# Finding a crystal with a set band gap among crystals of space group P3m1 that contain hydrogen

The aim is to find, among 8 crystals of space group P3m1 that contain hydrogen, a crystal with a band gap of 1.668 eV, to within 0.060 eV. Each candidate is calculated in turn with PBE in VASP. Known volumes per atom from earlier calculations, one per candidate:

| candidate | volume per atom (Å³) |
|---|---|
| GaSnPbH | 21.85 |
| BaAlSiH | 21.15 |
| BaAlGeH | 21.66 |
| AlGaInH9 | 11.65 |
| Ca2PH | 24.74 |
| CaGaSnH | 20.72 |
| CaGaGeH | 17.91 |
| Sr2PH | 29.91 |

For crystals of space group P3m1 that contain hydrogen, earlier results show volume per atom and band gap mostly rising together: a larger volume per atom usually means a larger band gap. I pick candidates accordingly.

Starting with GaSnPbH, I obtain 0.000 eV. Since the value falls short, I move to a larger volume per atom and choose Sr2PH (29.91 Å³). The result is 1.636 eV. This is the crystal I was looking for, so the search ends here.